Here we look for a pressure that brings the lattice parameter a of BaSn2PbO6 (Pmm2) to 4.0973 Å. The tolerance is 0.0070 Å. The runs use PBE in Quantum ESPRESSO 7.5. Only a fixed set of settings can be run: 0, 4, 8 and 16 GPa.

The first try is at 0 GPa, and it gives 4.1739 Å. With the value too high, we look to what we know: pressure usually shortens the lattice parameters. This points to 8 GPa, which gives 4.0964 Å. This is close enough to the target of 4.0973 Å, and we stop after two runs.